Problem: find the thickness of a hydrogen-capped film with (110) faces for which the ionisation energy of SiGe (zinc blende) is 4.86 eV, within 0.02 eV. Method: calculations with r2SCAN+rVV10, carried out in VASP. The structures used here come from an earlier relaxation with PBEsol. Runs are possible at 3.9, 5.9, 7.8 and 9.8 Å and at no other setting.

At 7.8 Å, the first calculation gives 4.72 eV.

The first result falls short of the target. A second point is needed to see the direction, so we calculate at 3.9 Å and get 5.14 eV.

The target lies between the results at 3.9 Å and 7.8 Å, so the next run is at 5.9 Å, between the two. It gives 4.85 eV.

This meets the target of 4.86 eV within the tolerance, and the search ends.

Here are all the runs in the sequence in which they were done.

```
thickness (Å)  ionisation energy (eV)
7.8                              4.72
3.9                              5.14
5.9                              4.85
```